### Screening crystals that contain platinum for a given maximum zone-centre phonon frequency without LO shift

Using SevenNet-0 in SevenNet, calculate the maximum zone-centre phonon frequency without LO shift of 12 crystals that contain platinum one by one until one comes to 207.84 cm⁻¹ within 8.00 cm⁻¹.

Table of mean nearest-neighbour distances for the candidates, taken from earlier calculations:

| candidate | mean nearest-neighbour distance (Å) |
|---|---|
| VNiPt (Imm2) | 2.60 |
| MnPtSb (half-Heusler) | 2.70 |
| Al3CoNi3Pt (Pm) | 2.47 |
| CoPtSiGe (Pm) | 2.35 |
| MnCo9PtRu (P3m1) | 2.49 |
| Pt3B (Pnma) | 2.13 |
| NiPtRhRu (Pmmm) | 2.66 |
| PdPt3SiGe3 (Pm) | 2.50 |
| MnCoNi5Pt (Pmmm) | 2.48 |
| PdPtAsI (P3m1) | 2.66 |
| PdPtTeSe (Pmm2) | 2.51 |
| Ni2PdPtGe4 (Pm) | 2.42 |

Within crystals that contain platinum, earlier results suggest that a larger mean nearest-neighbour distance mostly means a lower maximum zone-centre phonon frequency without LO shift. Candidates picked with that in mind.

Started with Ni2PdPtGe4. Its maximum zone-centre phonon frequency without LO shift comes out at 242.12 cm⁻¹. Going to a larger mean nearest-neighbour distance because the value is too high: MnCoNi5Pt, mean nearest-neighbour distance 2.48 Å, result 270.32 cm⁻¹. This went the wrong way. MnCoNi5Pt does not follow the rule, so there is more to it than the mean nearest-neighbour distance. Search continues. Since the last result is too high, tried VNiPt (a larger mean nearest-neighbour distance, 2.60 Å) and got 217.33 cm⁻¹. That is above the target. Moved to a larger mean nearest-neighbour distance with NiPtRhRu, at 2.66 Å. Result: 203.85 cm⁻¹. Match found: this is the crystal that was looked for. Search closed.